We look for a crystal with a minimum direct gap of 2.619 eV, give or take 0.070 eV, among 12 crystals that contain lead. The minimum direct gap is computed for one candidate after another, with PBEsol in VASP.

The table below lists the formation energy for each candidate, taken from earlier calculations.

| candidate | formation energy (eV/atom) |
|---|---|
| PbZrO3 (Pnma) | -2.5725 |
| MgPbTeSe (P3m1) | -0.5949 |
| MgPb2TeSe2 (I4/mmm) | -0.6400 |
| Pb3SeS2 (P31m) | -0.4181 |
| Cs2CdPbCl6 (P4/mmm) | -1.5220 |
| SiGe2PbO8 (P3m1) | -1.5521 |
| Sn2PbO3 (P2_1/m) | -1.3050 |
| Cd5PbTeSe5 (Cm) | -0.4630 |
| CaTi3Pb2O9 (P4mm) | -2.6850 |
| GePb2Te3 (P3m1) | -0.2573 |
| Rb2PbO2 (P2_12_12_1) | -1.2655 |
| HfTiPb2O6 (Fm-3m) | -2.5166 |

Earlier results for crystals that contain lead show that those with a higher formation energy mostly have a smaller minimum direct gap, which helps choose where to look next. To start, we calculate Cd5PbTeSe5 and get 1.192 eV. That is too low, so a crystal with a lower formation energy is next: HfTiPb2O6, whose formation energy is -2.5166 eV/atom. It gives 2.466 eV. Below the target. CaTi3Pb2O9 has a lower formation energy, -2.6850 eV/atom, and gives 2.581 eV. That matches the target of 2.619 eV, and the search ends after three runs.